### Locating a chosen formation energy within crystals that contain aluminium

Which of 9 crystals that contain aluminium has a formation energy of -0.367 eV/atom, within 0.090 eV/atom? To answer this, I calculated the formation energy of one candidate after another with PBE in SIESTA. Earlier calculations provide the mean nearest-neighbour distance for each candidate, as listed in the following table.

| candidate | structure | mean nearest-neighbour distance (Å) |
|---|---|---|
| Zr3HfAl12 | Amm2 | 2.8357 |
| TiAlSb2O6 | Pmm2 | 1.9384 |
| ZrAl3 | I4/mmm | 2.8418 |
| AlGaInP3 | P3m1 | 2.4381 |
| La2AlRuO6 | P4/mmm | 2.0860 |
| NaAlMo2O8 | P2 | 1.8684 |
| Al2Co | Cmmm | 2.4938 |
| Al3Sn | Pm-3n | 2.8107 |
| AlAgPt2W12 | P2/m | 2.5766 |

Earlier results for crystals that contain aluminium show that those with a larger mean nearest-neighbour distance mostly have a higher formation energy. I used this to guide the choice of the next candidate.

1. Starting with Al3Sn, I obtain 0.239 eV/atom.
2. Since the result exceeds the target, the next candidate has a smaller mean nearest-neighbour distance. I took AlAgPt2W12 (2.5766 Å) and obtained 0.140 eV/atom.
3. Because this is too high, I picked AlGaInP3 next, with a smaller mean nearest-neighbour distance (2.4381 Å). The calculation yields -0.392 eV/atom.

That is within the tolerance of the target, and I stopped the search at this crystal.